Si3Sn5 (P3m1): choice of biaxial strain in the (0001) plane for a target mean nearest-neighbour distance

At what biaxial strain in the (0001) plane does the mean nearest-neighbour distance of Si3Sn5 (P3m1) reach 2.595 Å, within 0.001 Å? Calculations with PBEsol in VASP 6.6.1 answer this. Calculations can be run at -1.5, -0.75, 0, +0.75 and +1.5 % and at no other settings.

First run: 2.588 Å at 0 %. A value that is too low calls for a change of setting. It is known that stretching a crystal usually moves its atoms apart. This points to +0.75 %. With +0.75 %, the value is 2.595 Å. That is within the allowed distance from 2.595 Å. The search is complete.